The volume per atom of Si3Ge (R3m) as a function of biaxial strain in the (0001) plane, with a search for a target value

Here I determine, with SevenNet-l3i5 calculations in SevenNet 0.13.0, the biaxial strain in the (0001) plane at which Si3Ge (R3m) has a volume per atom of 21.417 Å³ within 0.040 Å³. My calculations cover -1.5, -0.75, 0, +0.75 and +1.5 % and nothing else.

My first run is at −0.75 % and yields 20.965 Å³.

So far the result is too low, and stretching a crystal usually gives it more volume. I therefore tried +0.75 % next and got 21.391 Å³.

It meets the target of 21.417 Å³ within the tolerance, so I made no further runs.